Target pressure of Mg (fcc): scan over volume per atom

The task was to find the volume per atom at which the pressure of Mg (fcc) reached 1.8 GPa, within 0.1 GPa. This was answered with calculations using r2SCAN in VASP 6.6.1. Calculations were possible only at 19.987, 20.291, 20.895, 21.654, 21.804 and 22.607 Å³, so the search was restricted to these settings.

We started at 20.291 Å³, which gave 5.2 GPa. So far the value had been too high. It is established that a smaller volume means a higher pressure, so 21.804 Å³ was chosen for the next run, and it gave 1.5 GPa. From the last two runs, a linear estimate placed the target near 21.68 Å³. We used the closest available setting, 21.654 Å³, and obtained 1.8 GPa. This was close enough to the target, and we stopped the search at that point.

The following table records every run, in the sequence in which it was done.

| volume per atom (Å³) | pressure (GPa) |
|---|---|
| 20.291 | 5.2 |
| 21.804 | 1.5 |
| 21.654 | 1.8 |